Using the unnamed code with HSE06+D3(BJ), candidates among 11 crystals that contain nitrogen are calculated one by one until one has a band gap of 4.58 eV, within 0.20 eV. From previous calculations, the formation energy of each candidate is listed below.

| candidate | structure | formation energy (eV/atom) |
|---|---|---|
| H3Se2C4NO | P-1 | -0.06 |
| AgCSN | P2_1/m | 0.27 |
| C8NCl4 | P-1 | 0.13 |
| CuH12C4N20F2 | P4nc | -0.13 |
| CuH12C4N20Cl2 | P4nc | -0.06 |
| AgCNO | P2_1/m | -0.21 |
| Te2H3C4NO | P-1 | 0.06 |
| HgH4C3NF2 | P-1 | -0.47 |
| CuH12C4I2N20 | P4nc | -0.01 |
| Se3C4N5 | P-1 | 0.54 |
| Te3C4N5 | P-1 | 0.64 |

Among crystals that contain nitrogen, a higher formation energy mostly goes with a smaller band gap, according to earlier results. The choice follows this. Starting with CuH12C4I2N20, the band gap comes out at 2.83 eV. The result is below target. Next comes AgCNO, whose formation energy is lower at -0.21 eV/atom, and it gives 4.46 eV. That matches. Search done after two runs.